Which of 13 crystals of space group I-42d has a band gap of 1.1 eV, within 0.2 eV? The band gap is calculated with HSEsol in VASP 6.6.1, one candidate at a time. The calculations use structures relaxed previously with PBEsol.

For all candidates, the mean atomic mass is known in advance:

<table>
<tr><th>candidate</th><th>mean atomic mass (u)</th></tr>
<tr><td>GaAgSe2</td><td>84</td></tr>
<tr><td>LiGaSe2</td><td>59</td></tr>
<tr><td>KGaSe2</td><td>67</td></tr>
<tr><td>SiO2</td><td>20</td></tr>
<tr><td>MgSiAs2</td><td>51</td></tr>
<tr><td>GaCuSe2</td><td>73</td></tr>
<tr><td>InCuSe2</td><td>84</td></tr>
<tr><td>Y2AsPO8</td><td>34</td></tr>
<tr><td>ZnSnSb2</td><td>107</td></tr>
<tr><td>NaGaSe2</td><td>63</td></tr>
<tr><td>GeS2</td><td>46</td></tr>
<tr><td>SnS2</td><td>61</td></tr>
<tr><td>SiS2</td><td>31</td></tr>
</table>

In earlier results for crystals of space group I-42d, mean atomic masses and band gaps mostly move in opposite directions: a higher mean atomic mass, a smaller band gap. The selection follows this trend.

KGaSe2 comes first and gives 2.6 eV.

The result is above the target. We move to a higher mean atomic mass and take GaAgSe2 (84 u), which gives 1.2 eV.

This is the crystal that was looked for. Total: two runs.